Task: among 14 crystals of space group P-3m1, find one with a longitudinal speed of sound of 4.5 km/s, within 0.2 km/s. Each candidate is calculated in turn with PET-OMat-S in UPET 0.3.1. Each candidate's mean atomic mass is known in advance. It is given below.

```
candidate,mean atomic mass (u)
ZrAlN2,36.6
V7WN8,40.8
ScIn2N3,52.8
Al6Cu2Pt,53.8
Zr2VN3,45.9
Lu2MgC2,79.7
Ga2PbH2,69.7
Mg2CdBi2,115.8
Cr6GeSn,62.9
La2TeS2,93.9
HfTiNbN3,60.2
BaSi2,64.5
AgPtSn2,135.1
MnCrBi2,131.2
```

We choose by mean atomic mass. For crystals of space group P-3m1, a higher mean atomic mass has mostly gone with a lower longitudinal speed of sound.

The first candidate is Mg2CdBi2. Its longitudinal speed of sound comes out as 2.6 km/s. Too low. Next is Lu2MgC2, whose mean atomic mass is lower (79.7 u). The result is 4.5 km/s. This is the crystal we were looking for.